# Search among crystals of space group R3m that contain carbon for a target formation energy

Which of 9 crystals of space group R3m that contain carbon has a formation energy of 0.225 eV/atom, within 0.030 eV/atom? The formation energy is calculated with r2SCAN+rVV10 in the unnamed plane-wave code, one candidate at a time.

For each candidate, previous calculations provide the volume per atom, as shown below.

| candidate | volume per atom (Å³) |
|---|---|
| Si3Sn2Pb2C3 | 18.307 |
| NbSi6C7 | 10.853 |
| TaSnPbC | 22.340 |
| Si4Ge4Sn3C3 | 18.265 |
| GeSn4C3 | 18.604 |
| Hf3Si4Ge4C3 | 16.740 |
| ZrSi6C7 | 11.089 |
| HfSi6C7 | 11.034 |
| Si6GeC7 | 10.520 |

Earlier results for crystals of space group R3m that contain carbon show that those with a larger volume per atom mostly have a higher formation energy. This guides the choice of candidates.

1. The calculation for GeSn4C3, the first candidate, gives a formation energy of 0.715 eV/atom.
2. Since the result is too high, ZrSi6C7 is chosen next for its smaller volume per atom of 11.089 Å³. The result is −0.246 eV/atom.
3. This is too low, so a crystal with a larger volume per atom is taken next: Hf3Si4Ge4C3, whose volume per atom is 16.740 Å³. It gives 0.181 eV/atom.
4. From a straight line through the last two points, a volume per atom of about 17.322 Å³ is expected to meet the target. Si4Ge4Sn3C3 comes closest at 18.265 Å³ and gives 0.413 eV/atom.

The search ends here without a match. On the results so far and the rule guiding the search, the sought crystal should have a volume per atom between 16.740 Å³ and 18.265 Å³, but none of the untried candidates falls in that range. The nearest result was that of Hf3Si4Ge4C3, at 0.181 eV/atom.